Worked example: which biaxial strain in the (0001) plane yields the wanted mean nearest-neighbour distance for WMoSe3S (P3m1)

Problem: at which biaxial strain in the (0001) plane does the mean nearest-neighbour distance of WMoSe3S (P3m1) reach 2.486 Å, within 0.002 Å? We answer this with calculations using PBE+D3(BJ) in VASP 6.6.1. Only the settings -3, -1.5, 0, +1.5 and +3 % are available for the calculations.

At 0 %, the calculation gives 2.490 Å.

The value so far is too high. We know that stretching a crystal usually moves its atoms apart. This tells us which side to search. The next setting is −1.5 %, and it gives 2.481 Å. The results for −1.5 % and 0 % lie on either side of 2.486 Å. These two settings are neighbours. Neither is within the tolerance. We therefore keep 0 %, whose result is 2.490 Å. The target would be reached at about −0.7 % on a straight line between them.